We look for a crystal with a maximum zone-centre phonon frequency without LO shift of 1044.6 cm⁻¹, allowing 80.0 cm⁻¹, among 10 crystals of space group P2_1 that contain oxygen. One candidate at a time is calculated with PBE in VASP. The table below lists each candidate with its mean atomic mass, which is known in advance.

| candidate | mean atomic mass (u) |
|---|---|
| YNbO4 | 41 |
| CsAsH2O4 | 34 |
| ZrGeO4 | 38 |
| LuNbO4 | 55 |
| ZrSiN2O | 33 |
| CsPH2O4 | 29 |
| LuTaO4 | 70 |
| CsSbH2O4 | 40 |
| HfWO4 | 71 |
| TiSiN2O | 24 |

Within crystals of space group P2_1 that contain oxygen, the maximum zone-centre phonon frequency without LO shift has mostly been lower where the mean atomic mass is higher, according to earlier results. This rule, limited to crystals of space group P2_1 that contain oxygen, steers the choice of candidates.

The search starts with ZrGeO4, which gives 732.1 cm⁻¹.

That is too low, so the next candidate has a lower mean atomic mass: ZrSiN2O, with 33 u. It gives 931.2 cm⁻¹.

A linear estimate through the last two results gives a mean atomic mass of about 30 u. Next is CsPH2O4, with 29 u, the closest among the remaining candidates. The result is 2736.9 cm⁻¹.

The search stops here without a result. Applied to the results so far, the rule used in this search narrows the mean atomic mass of the wanted crystal to the interval from 29 u to 33 u. No untried candidate lies in that interval. The closest computed value is 931.2 cm⁻¹, which is that of ZrSiN2O.